Among 12 crystals of space group P4/nmm that contain nitrogen, which one has an elastic constant C12 of 88.24 GPa, to within 6.00 GPa? Each candidate is calculated in turn with PET-MAD-S 1.6, using UPET 0.3.1.

For each candidate the formation energy is known from earlier work, and the values are shown below.

```
candidate  formation energy (eV/atom)
ZrHfN2                          -1.95
TaNbN                           -0.86
TaAlN                           -0.73
ThBrN                           -2.31
InAlN2                          -0.54
VAlN                            -0.70
SrZnNF                          -1.79
ZrWN                            -0.27
CaPdBN                          -1.06
SrRuN2                          -0.27
ThNCl                           -2.48
YInN2                           -0.99
```

Earlier results for crystals of space group P4/nmm that contain nitrogen show that those with a higher formation energy mostly have a higher elastic constant C12, and we use this to guide the choice.

First, SrRuN2 is calculated, giving an elastic constant C12 of 225.98 GPa. To bring the value down, we pick a crystal with a lower formation energy: SrZnNF, at -1.79 eV/atom. This gives 53.99 GPa. To bring the value up, we pick a crystal with a higher formation energy: CaPdBN, at -1.06 eV/atom. This gives 90.66 GPa. That is within the tolerance, so the search ends here after three runs.